At what share of Hf replaced by Zr does the Debye temperature of HfN (rock salt) come to 618.2 K, within 8.0 K? Calculations with r2SCAN in VASP 6.6.1 answer this. The runs are restricted to 0, 25, 50, 75 and 100 %.

A first calculation at 0 % yields 510.9 K. With the first run at the end of the range already too low, the remaining candidates lie on one side. Of these, 50 % comes next and gives 572.6 K. A further step, to 75 %, yields 616.3 K. This is within the tolerance of the target, and the search ends.